At which strain along [010] under uniaxial stress does the volume per atom of ZnCdW2O8 (P2) reach 11.89 Å³, within 0.01 Å³? PBEsol calculations in VASP answer this. The available settings are 0, +1, +2 and +3 %, and no others.

Starting point: +1 %, giving 11.83 Å³. The value so far is too low. Since stretching a crystal usually gives it more volume, the next setting is +2 %, which gives 11.88 Å³. The result is close enough to 11.89 Å³, and the search ends here.